The ionisation energy of AlGaAsP (P3m1) should come to 5.328 eV, within 0.020 eV. I search over the thickness of a film with (11-20) faces, with PBEsol in VASP. I have no settings other than 3.9, 5.9, 7.9 and 9.8 Å to work with.

Starting point 7.9 Å. Result: 5.452 eV.

Above the target. To find the direction, I add a run at 9.8 Å. It gives 5.337 eV.

This is close enough to 5.328 eV. The search ends after two runs.